## Ta3AgW4 (Pm): setting the lattice parameter b by pressure

Goal: find the pressure at which Ta3AgW4 (Pm) has a lattice parameter b of 4.522 Å within 0.004 Å, using EAM calculations in LAMMPS 22 Jul 2025. At settings other than 0, 5, 10 and 15 GPa, no runs can be done.

With 0 GPa as the starting point, the value is 4.611 Å. Next is 5 GPa, chosen because pressure usually shortens the lattice parameters and the value so far is too high. It gives 4.578 Å. Following a straight line through the last two runs leads to about 13.5 GPa. At 15 GPa, nearest to that, the result is 4.521 Å. This falls within the tolerance, so the search for 4.522 Å ends with three runs.

Below, the runs appear in the sequence in which they were carried out.

```json
[
  {"pressure (GPa)": 0, "b (Å)": 4.611},
  {"pressure (GPa)": 5, "b (Å)": 4.578},
  {"pressure (GPa)": 15, "b (Å)": 4.521}
]
```